We seek the pressure at which the volume per atom of ScAlIn2O6 (R3) equals 10.514 Å³ to within 0.040 Å³. The calculations use PBEsol as implemented in GPAW 26.7.0. Runs are limited to 0, 5, 10 and 15 GPa, and no intermediate settings are available.

At 10 GPa, the starting point, the result is 10.748 Å³.

Physically, pressure lowers the volume per atom. As the value so far is too high, the next run was made with 15 GPa, which yields 10.517 Å³.

With this, the target of 10.514 Å³ is met within the tolerance, and the search stops here.